Which of 10 crystals that contain oxygen has a density of 4.4 g/cm³, within 0.3 g/cm³? To find out, we calculate the density with r2SCAN in VASP for one candidate after another.

The table below gives the mean atomic mass of every candidate, which is known beforehand.

| candidate | mean atomic mass (u) |
|---|---|
| LaAuO2 (P6_3/mmc) | 92 |
| K3NaSe2O6 (P-3) | 33 |
| Ba2ZrTaO6 (P4/mmm) | 64 |
| HfO2 (P4_2/nmc) | 70 |
| K2CO3 (P6_3/mcm) | 23 |
| Ca2SnO4 (I4/mmm) | 38 |
| Sc2CdO4 (I-4) | 38 |
| MgZn6CdO8 (Pm) | 41 |
| ZrHf5O2 (C2) | 127 |
| MgTi2O4 (spinel) | 26 |

Among crystals that contain oxygen, a higher mean atomic mass has mostly gone with a higher density in earlier results. We use this to pick the next candidate.

1. The search begins with HfO2, and the result is 10.7 g/cm³.
2. Since the result exceeds the target, the next choice is MgTi2O4, whose mean atomic mass of 26 u is lower. It yields 4.0 g/cm³.
3. A linear estimate from the last two results points to a mean atomic mass of about 29 u. The closest candidate left is K3NaSe2O6, at 33 u. It gives 3.2 g/cm³.
4. This did not go as the rule of thumb suggested: K3NaSe2O6 is further from the target. The mean atomic mass is only part of the picture, so we continue. Since the value falls short of the target, MgZn6CdO8 was taken next because of its higher mean atomic mass of 41 u. The result is 5.5 g/cm³.
5. The result lies above the target, so the search moves to a lower mean atomic mass. Ca2SnO4, at 38 u, gives 4.5 g/cm³.

The search therefore ends with this crystal.